Adjustment of biaxial strain in the (100) plane to set the volume per atom of YFe2B2 (I4/mmm)

For YFe2B2 (I4/mmm), the biaxial strain in the (100) plane is adjusted until the calculated volume per atom lies within 0.04 Å³ of 11.90 Å³. All runs use MACE-MPA-0 in MACE 0.3.16. Runs can be performed at -4.5, -3, -1.5 and 0 %, and at no other setting.

Run 1: at 0 %, result 12.42 Å³. The current result is too high, and stretching a crystal usually gives it more volume. The search therefore moves to -1.5 %. Result: 12.15 Å³. A straight line through the two most recent runs puts the target at roughly -2.9 %. The next run uses -3 %, the closest possible setting, and yields 11.89 Å³. The value at -3 %, 11.89 Å³, satisfies the target of 11.90 Å³.